**Finding a crystal with a wanted density among crystals that contain magnesium**

A density of 4.16 g/cm³, within 0.10 g/cm³, is wanted from one of 13 crystals that contain magnesium. Calculations with PBEsol in GPAW test the candidates one after another.

The mean atomic mass is already known for each candidate.

```
candidate	structure	mean atomic mass (u)
MgAl2	cubic Laves	26.09
CaMgTe4	P2_1/c	95.80
Mg6AsP3	R-3m	31.37
MgB2	P6/mmm	15.31
MgInS2I	P2/m	66.03
Mg2Sn2SeS3	Cm	57.65
MgTiO3	R3m	24.03
MgNb6In	P-4m2	87.07
MgScHC	P4/mmm	20.57
Li4Mg2SiSn	Cmm2	27.90
Mg3Te2Se	P-6m2	67.85
Mg2Ge	Pnma	40.41
Mg2Sb	I4/mmm	56.79
```

Earlier results on crystals that contain magnesium show mean atomic mass and density rising together in most cases. So a higher mean atomic mass points to a higher density.

The first candidate is Mg2Sn2SeS3. Its density comes out as 4.46 g/cm³. The result exceeds the target, so a lower mean atomic mass is needed. Mg2Sb has 56.79 u and gives 4.10 g/cm³. This is the crystal we looked for.